Let's find which of 10 germanium vacancies reaches a defect formation energy of 2.198 eV, within 0.200 eV. The defect formation energy of each candidate comes from MACE-MPA-0 in MACE, one at a time. Each candidate's outward shift of the neighbours is already known from earlier calculations, and the table shows them.

```json
[
  {"candidate": "Si3Ge5Sn2", "crystal structure": "R3m", "defect": "Ge vacancy (site 5 of 5), cell of 29 atoms", "mean outward shift of neighbours (Å)": -0.5},
  {"candidate": "V6GaGe", "crystal structure": "Pm-3", "defect": "Ge vacancy, cell of 31 atoms", "mean outward shift of neighbours (Å)": 0.0},
  {"candidate": "Ge2SiN4", "crystal structure": "I-42d", "defect": "Ge vacancy, cell of 27 atoms", "mean outward shift of neighbours (Å)": 0.1},
  {"candidate": "Ge2Sn", "crystal structure": "P3m1", "defect": "Ge vacancy (site 7 of 8), cell of 35 atoms", "mean outward shift of neighbours (Å)": -0.2},
  {"candidate": "Cs2TiGe3O9", "crystal structure": "P6_3/m", "defect": "Ge vacancy, cell of 29 atoms", "mean outward shift of neighbours (Å)": 0.1},
  {"candidate": "Si4GeSn3", "crystal structure": "P2", "defect": "Ge vacancy, cell of 31 atoms", "mean outward shift of neighbours (Å)": -0.4},
  {"candidate": "Si5Ge5Sn2", "crystal structure": "P3m1", "defect": "Ge vacancy (site 5 of 5), cell of 35 atoms", "mean outward shift of neighbours (Å)": -0.1},
  {"candidate": "FeGe", "crystal structure": "P6/mmm", "defect": "Ge vacancy (site 2 of 2), cell of 35 atoms", "mean outward shift of neighbours (Å)": 0.0},
  {"candidate": "Hf2Ge", "crystal structure": "I4/mcm", "defect": "Ge vacancy, cell of 23 atoms", "mean outward shift of neighbours (Å)": 0.0},
  {"candidate": "Ti5Ge3O", "crystal structure": "P6_3/mcm", "defect": "Ge vacancy, cell of 35 atoms", "mean outward shift of neighbours (Å)": 0.0}
]
```

We can lean on what is known for germanium vacancies. There, those with a larger outward shift of the neighbours have mostly shown a higher defect formation energy, and this guides the choice. So we try the Ge vacancy in Cs2TiGe3O9 first, and the defect formation energy is 9.965 eV. Since that's too high, we look for a smaller outward shift of the neighbours. For the Ge vacancy in Si4GeSn3 the outward shift of the neighbours is -0.4 Å, and the result is 1.047 eV. Since that's too low, we look for a larger outward shift of the neighbours. For the Ge vacancy in Ge2Sn the outward shift of the neighbours is -0.2 Å, and the result is 2.260 eV. This result falls within the tolerance, which makes this crystal the one being looked for.